**The ionisation energy across films with (11-20) faces and the crystal closest to a target**

Target: an ionisation energy of 5.29 eV, with a tolerance of 0.06 eV, from a pool of 12 films with (11-20) faces. We calculate candidates one by one with PBE in GPAW. Structure relaxation was done first, with PBEsol, and the values here build on those structures.

We already have the band gap for all candidates from earlier calculations. Here they are.

```json
[
  {"candidate": "AlGaInP3(11-20)", "crystal structure": "P3m1", "film": "5.9 Å", "band gap (eV)": 0.587},
  {"candidate": "MgZnSe2(11-20)", "crystal structure": "P3m1", "film": "6.1 Å", "band gap (eV)": 2.538},
  {"candidate": "AlIn2Sb2P(11-20)", "crystal structure": "P3m1", "film": "8.7 Å", "band gap (eV)": 0.895},
  {"candidate": "In2BAs3(11-20)", "crystal structure": "P3m1", "film": "8.0 Å", "band gap (eV)": 0.665},
  {"candidate": "BeCdSeS(11-20)", "crystal structure": "R3m", "film": "3.9 Å", "band gap (eV)": 2.823},
  {"candidate": "TiSiGeC(11-20)", "crystal structure": "P3m1", "film": "5.4 Å", "band gap (eV)": 0.514},
  {"candidate": "CdSe(11-20)", "crystal structure": "wurtzite", "film": "8.6 Å", "band gap (eV)": 1.603},
  {"candidate": "Si(11-20)", "crystal structure": "P6_3/mmc", "film": "7.7 Å, H-capped", "band gap (eV)": 1.692},
  {"candidate": "CaSb2O6(11-20)", "crystal structure": "P-31m", "film": "7.9 Å", "band gap (eV)": 1.636},
  {"candidate": "Cd2AsCl(11-20)", "crystal structure": "P3m1", "film": "8.8 Å", "band gap (eV)": 0.727},
  {"candidate": "Zn2TeSe(11-20)", "crystal structure": "P3m1", "film": "4.1 Å", "band gap (eV)": 2.738},
  {"candidate": "GaInSb2(11-20)", "crystal structure": "P3m1", "film": "4.5 Å", "band gap (eV)": 1.343}
]
```

We can use what is known for films with (11-20) faces. In earlier results, those with a larger band gap mostly had a higher ionisation energy, so that is how we pick.

1. The first candidate is TiSiGeC(11-20), and its ionisation energy comes out as 4.63 eV.
2. Since that is too low, we choose GaInSb2(11-20), with a larger band gap of 1.343 eV, and obtain 4.85 eV.
3. Below the target, so a larger band gap is next: CaSb2O6(11-20) with 1.636 eV. Result: 7.02 eV.
4. From the last two results, a straight line gives a band gap of about 1.402 eV. Closest among the rest is CdSe(11-20) at 1.603 eV, which gives 5.81 eV.

Look at the interval first. The rule and the results put the wanted band gap between 1.343 eV and 1.603 eV. Then look at what is still untried: none of it lands in that interval. That leaves GaInSb2(11-20) as the closest result, at 4.85 eV, after four runs.